We seek, among 10 crystals of space group R3m that contain nitrogen, a crystal with a heat capacity at 300 K of 19.61 J/(K·mol of atoms). A deviation of 0.09 J/(K·mol of atoms) is accepted. Each candidate is calculated separately with PET-OMAD-S, using UPET.

The table gives the mean atomic mass of each candidate. These values are known in advance.

| candidate | mean atomic mass (u) |
|---|---|
| InBSbN | 65.3 |
| AlBPN | 20.7 |
| InAlN2 | 42.5 |
| GaInN2 | 53.1 |
| InBPN | 42.7 |
| ScInN2 | 46.9 |
| In2PN | 68.7 |
| YScN2 | 40.5 |
| ScAlN2 | 25.0 |
| InBAsN | 53.6 |

Earlier results for crystals of space group R3m that contain nitrogen show a pattern. Those with a higher mean atomic mass mostly have a higher heat capacity at 300 K. This guides the choice of candidates.

The first candidate is GaInN2. Its heat capacity at 300 K comes out as 19.00 J/(K·mol of atoms). Too low. We move to a higher mean atomic mass and select InBSbN, with 65.3 u. There the value is 19.56 J/(K·mol of atoms). This is the crystal we were looking for.